## Searching among crystals of four elements for a wanted band gap

Using TPSS in Quantum ESPRESSO, we calculate the band gap of 11 crystals of four elements one by one until a value of 2.80 eV, within 0.10 eV, turns up. These calculations start from structures that had already been relaxed with PBEsol.

Below, each candidate appears with its mean atomic mass, which is already known.

| candidate | mean atomic mass (u) |
|---|---|
| NaLiCrO4 (Cmcm) | 21 |
| Zr2HfTiN4 (Pmm2) | 58 |
| BaCaTi2O6 (Amm2) | 37 |
| KYCd2Cl8 (Cm) | 53 |
| MnCdAg2Cl6 (R3) | 60 |
| Sr2ZrTiO6 (I4/m) | 41 |
| YScP2O8 (I-4m2) | 27 |
| Sr2CaWO6 (Pmmn) | 50 |
| MgZnAl4S8 (F-43m) | 32 |
| FeCoNiPt (Pmmm) | 92 |
| MgZn6HgS8 (P3m1) | 55 |

The choice is guided by earlier results for crystals of four elements, where a higher mean atomic mass mostly went along with a smaller band gap.

The first candidate is Zr2HfTiN4, with a band gap of 0.00 eV. That's too low, so next is a crystal with a lower mean atomic mass: NaLiCrO4, at 21 u. It gives 2.81 eV. The result is close enough to 2.80 eV, so we have found the crystal we were after.